Runs with PBEsol in VASP 6.6.1 were made to find the biaxial strain in the (0001) plane at which ZrMoCN (P-3m1) had a volume per atom of 11.538 Å³, within 0.040 Å³. The set of settings at which runs could be made was restricted to -3, -1.5, 0, +1.5 and +3 %.

The first run, at 0 %, gave 11.344 Å³. At this point the result was too low. It is known that stretching a crystal usually gives it more volume. The search therefore moved to +3 %, which gave 11.715 Å³. Following a straight line through the last two points, the target was expected at about +1.6 %. The next run, at +1.5 %, gave 11.545 Å³. The result lay close enough to the target of 11.538 Å³, so the search stopped here.